At which biaxial strain in the (0001) plane does the volume per atom of ZnCoO2 (P3m1) reach 12.263 Å³, within 0.020 Å³? We answer this with PBE calculations in VASP. We can only run the calculations at -0.75, 0, +0.75 and +1.5 %.

The first run, at 0 %, gives 12.167 Å³.

Because stretching a crystal usually gives it more volume and the current value is too low, the next setting to try is +1.5 %. This yields 12.366 Å³.

From the last two runs, a linear estimate points to +0.72 %. Rounding to the nearest available setting, we run at +0.75 % and obtain 12.268 Å³.

This meets the target of 12.263 Å³ within the tolerance. The search is complete.

All runs so far are collected in the following table, in chronological order.

```
strain (%)  volume per atom (Å³)
0                         12.167
1.5                       12.366
0.75                      12.268
```